## The biaxial strain in its plane at which HfTiTe2Se2 (single layer) reaches a given mean nearest-neighbour distance

At what biaxial strain in its plane does the mean nearest-neighbour distance of HfTiTe2Se2 (single layer) come to 2.6582 Å, within 0.0010 Å? This is answered by calculations with PET-MAD-S 1.6, carried out in UPET 0.3.1. Calculations exist at -2, -1, 0, +1 and +2 %. Settings in between were not run.

The first setting tried is +1 %, and the result is 2.6719 Å. The current value is too high, and stretching a crystal usually moves its atoms apart. The search therefore moves to 0 %, which gives 2.6653 Å. A straight line through the last two runs reaches the target at about -1.1 %. The nearest available setting is -1 %, which gives 2.6581 Å. This is within the tolerance, so the search ends at -1 % with 2.6581 Å, after three runs in total.